### Matching a desired Debye temperature within crystals of three elements

Calculations with MACE-MPA-0 in MACE were performed for one candidate at a time, in order to identify among 13 crystals of three elements one whose Debye temperature is 931 K, within 20 K.

Each candidate's mean atomic mass, known beforehand, is shown below.

```
candidate         structure  mean atomic mass (u)
CoRuSi2                P2_1                  54.0
HfCoO3                  R3c                  57.1
BaTiS3                  R3m                  56.3
Hf5Al2C3               R-3m                  98.2
ZnSn4Te5             I4/mmm                 117.8
ZnPtO2                 R-3m                  73.1
CdZnS2                  R3m                  60.5
Ag2ICl                 R-3m                  94.5
Ti6CN5                 C2/m                  30.8
Zr5Al2C3               R-3m                  54.6
SrHfSe3    cubic perovskite                 100.6
Y2Si2O7              P2_1/m                  31.5
Ca3PN                 Pm-3m                  33.0
```

The selection was guided by earlier results for crystals of three elements, in which a higher mean atomic mass is mostly accompanied by a lower Debye temperature.

The calculation for Zr5Al2C3, taken first, gave 550 K. A crystal with a lower mean atomic mass was needed after this low value, and Ti6CN5, at 30.8 u, was calculated, giving 923 K. The search was accordingly concluded, this crystal being the one that was looked for.